Searching crystals that contain silicon for a given minimum direct gap

Target: a minimum direct gap of 6.15 eV, within 0.10 eV. Candidates: 9 crystals that contain silicon. Each is calculated in turn with RPBE in SIESTA. All geometries come from an earlier relaxation with PBEsol. Candidates with their known mean atomic mass:

```
candidate	structure	mean atomic mass (u)
Si3CO8	C2	19
CdSi2SnO7	C2	36
Si4PbC5	P3m1	38
Si3GeO8	C2	24
Si3SnO8	P3	28
HfSi3O8	P3m1	33
CdCu2SiSe4	I-4	73
CdSi2PbO7	C2	44
CdSi2GeO7	C2	32
```

In earlier results for crystals that contain silicon, mean atomic mass and minimum direct gap mostly move in opposite directions. A candidate with a higher mean atomic mass is therefore expected to have a smaller minimum direct gap. The first candidate is CdSi2SnO7, with a minimum direct gap of 3.10 eV. That is too low, so the next candidate has a lower mean atomic mass: Si3GeO8, at 24 u. It gives 4.85 eV. Since the value is too low, Si3CO8 is tried next for its lower mean atomic mass of 19 u. It gives 6.12 eV. This is the crystal that was looked for, so the search ends.